We have 15 crystals of space group P-3m1 and want the one with a longitudinal speed of sound of 4.03 km/s, allowing 0.20 km/s. The longitudinal speed of sound is calculated with MACE-MPA-0 in MACE for one candidate at a time.

The following table gives the known mean atomic mass for each candidate.

| candidate | mean atomic mass (u) |
|---|---|
| ScInCu2O4 | 43.9 |
| Sr3SO2 | 54.5 |
| TiTaN2 | 64.2 |
| Zr3HfW2N6 | 75.3 |
| Zr2VN3 | 45.9 |
| Ta2Co3Si4 | 72.3 |
| LaYSc2O6 | 41.4 |
| Cd3Se2S | 87.9 |
| In2Au2Sn | 148.5 |
| Hf4Cr2BN | 105.3 |
| TiNbN2 | 42.2 |
| CdCu2SnO4 | 52.8 |
| LaSi2Ge2 | 68.1 |
| MgNiO2 | 28.7 |
| Li2SnN2 | 32.1 |

Among crystals of space group P-3m1, earlier results show the longitudinal speed of sound mostly falling as the mean atomic mass rises: a higher mean atomic mass usually means a lower longitudinal speed of sound. This guides the search. First we calculate TiTaN2 and obtain 7.07 km/s. Since we are above the target, we move to a higher mean atomic mass and try Cd3Se2S, with a mean atomic mass of 87.9 u. This gives 3.90 km/s. The result is within the tolerance, and this crystal is the one the search was after.